### Finding the pressure that gives GeSb2Te2S2 (Cm) the wanted lattice parameter a

We looked for the pressure at which the lattice parameter a of GeSb2Te2S2 (Cm) comes to 12.90 Å, give or take 0.03 Å. All runs were done with PET-OMat-S in UPET. Runs exist for 0, 0.5, 1 and 1.5 GPa and for no other settings.

The search begins at 0 GPa, with a result of 13.51 Å. The value so far is too high. Since pressure usually shortens the lattice parameters, the next setting to try is 0.5 GPa, which gives 13.21 Å. Drawing a straight line through the last two results puts the target near 1.02 GPa. The nearest setting we can use is 1 GPa, with a result of 13.05 Å. The last two points, joined by a straight line, hit the target at about 1.47 GPa. At 1.5 GPa, the nearest setting on offer, the result is 12.91 Å. That is within the tolerance, so the search stops here.

The table below lists every run from the text above, from first to last.

```
pressure (GPa)  a (Å)
0               13.51
0.5             13.21
1               13.05
1.5             12.91
```